## Finding the biaxial strain in the (010) plane at which HfO2 (P2_1/c) reaches a target effective electron mass

Calculations at the PBE level in VASP 6.6.1 were used to locate the biaxial strain in the (010) plane at which HfO2 (P2_1/c) attains an effective electron mass of 1.33 mₑ, to within 0.05 mₑ. Runs can be carried out only at -4.5, -3, -1.5 and 0 %, with no intermediate settings.

A first calculation at −4.5 % gives a value of 1.07 mₑ. With the first run placed at one end of the range of settings and its result too low, all remaining candidates lie on a single side. Among them, −1.5 % comes next, and it gives 1.19 mₑ.

The last step went in the right direction but not far enough, so we continued further to 0 %, which gives 1.45 mₑ. The target of 1.33 mₑ lies between the results for the neighbouring settings −1.5 % and 0 %, but neither result is within the tolerance. The closer of the two is 0 %, with 1.45 mₑ, and a straight line between the two results reaches the target at about −0.7 %.